The minimum direct gap of ZnCdSe2 (Cm) should come to 1.675 eV, within 0.040 eV. The question is which thickness of a film with (010) faces achieves this. Runs with PBE in VASP are used to find out. All structures had first been relaxed with PBEsol. Settings are fixed in advance. They are 4.1, 6.2, 8.3 and 10.3 Å, and runs are possible at these only.

A first calculation at 8.3 Å gives 1.806 eV. That is too high. The direction is not yet known. A second run goes at 6.2 Å. It gives 1.966 eV. The last step went the wrong way. The next run is at 10.3 Å, on the other side. It gives 1.649 eV. This lies within the tolerance. The search took three runs.